Calculations with r2SCAN0 in the unnamed plane-wave code are run on one candidate at a time to find which of 14 crystals of three elements has a minimum direct gap of 1.7 eV, within 0.2 eV. Structural relaxation was done in a separate, earlier step with r2SCAN, and the values here were computed on the resulting structures.

The following table lists the candidates together with their mean atomic masses, which were available beforehand.

| candidate | mean atomic mass (u) |
|---|---|
| ScNbO4 (P2/c) | 33.64 |
| Na3V6N11 (P4bm) | 26.43 |
| LiTaO3 (R-3) | 47.18 |
| MgBi2O6 (P4_2/mnm) | 59.81 |
| Ba3Ga2O6 (I4/mmm) | 58.86 |
| Ba3In2O6 (I4/mmm) | 67.06 |
| Zr3TiSe8 (Pmm2) | 79.44 |
| InCuSe2 (I-42d) | 84.08 |
| LiBiO3 (R-3) | 52.78 |
| GaInAs2 (P3m1) | 83.60 |
| AlGa3P4 (P3m1) | 45.01 |
| AlGa3Sb4 (P3m1) | 90.40 |
| CaZn3O4 (R3m) | 37.53 |
| Zr3TiS8 (Pmm2) | 48.17 |

Among crystals of three elements, earlier results indicate that a higher mean atomic mass mostly goes with a smaller minimum direct gap, so the search was steered by the mean atomic mass of each candidate.

The first candidate is LiTaO3, which gives 7.2 eV. To bring the value down, the search turns to InCuSe2, which has a higher mean atomic mass of 84.08 u. Its result is 1.6 eV. This crystal is therefore the one the search was looking for, found after two runs.